# Finding the strain along [100] under uniaxial stress that gives SrCaTi2O6 (Pmm2) a chosen minimum direct gap

I tried to determine the strain along [100] under uniaxial stress at which SrCaTi2O6 (Pmm2) reaches a minimum direct gap of 3.577 eV, allowing a deviation of 0.008 eV. All runs were done with r2SCANh in the unnamed plane-wave code. The crystal structures used here had already been relaxed with PBE. Runs were possible only at 0, +0.75, +1.5 and +2.25 %, so I had to choose from these values.

I started at 0 % and got 3.641 eV.

I began with the extreme setting, but the value it gave was too high. All remaining settings lay on one side of it. With +1.5 % I obtained 3.524 eV.

A linear estimate from the last two runs put the target at about +0.82 %. I could not use that value exactly, so I ran +0.75 % instead and obtained 3.579 eV.

The result is within the tolerance, which ended the search after three runs.